Elastic constant C33 among crystals of space group R3m that contain selenium

Calculations with Stillinger-Weber in LAMMPS, done one candidate at a time, are used to find which of 12 crystals of space group R3m that contain selenium has an elastic constant C33 of 68.95 GPa within 2.00 GPa. Known values of the volume per atom from earlier calculations are collected for all candidates here.

| candidate | volume per atom (Å³) |
|---|---|
| ZnCdSe2 | 25.1 |
| CdHg4Te4Se | 32.6 |
| ZnCd3SeS3 | 24.3 |
| ZnHg4Se5 | 26.9 |
| Hg5TeSeS3 | 27.2 |
| Zn2Cd3SeS4 | 23.2 |
| Zn5Te2Se3 | 25.1 |
| Zn4CdSe4S | 23.1 |
| ZnCd3Te3Se | 30.9 |
| Zn7Se5S2 | 21.9 |
| ZnCd2HgSe2S2 | 25.1 |
| Zn2Cd2TeSe3 | 26.4 |

Among crystals of space group R3m that contain selenium, a larger volume per atom has mostly gone with a lower elastic constant C33 in earlier results, and the search uses this to choose.

A first calculation, for Zn7Se5S2, yields 121.90 GPa. Since the result exceeds the target, ZnCd3Te3Se follows, its volume per atom being larger at 30.9 Å³. The result is 79.61 GPa. With the result too high, CdHg4Te4Se is chosen for its larger volume per atom of 32.6 Å³. It returns 69.65 GPa. With this result, the crystal sought has been found, and the search stops after three runs.